The aim is the biaxial strain in the (110) plane at which FeNi (P4/nmm) has a density of 8.47 g/cm³ (tolerance 0.01 g/cm³). Runs were done with PBE in Quantum ESPRESSO 7.5. Only -2, -1, 0, +1 and +2 % can be run, and nothing in between.

First run, at 0 %: 8.40 g/cm³.

The last value is too low, and stretching a crystal usually lowers its density. The next setting is therefore −1 %, with a result of 8.43 g/cm³.

A straight-line estimate through the last two runs gives about −2.3 %. Running the nearest setting, −2 %, yields 8.49 g/cm³.

Result: no match. The neighbouring settings −2 % and −1 % straddle 8.47 g/cm³, and neither is within the tolerance. −2 % is nearest, at 8.49 g/cm³, and a linear estimate between them places the target at about −1.7 %.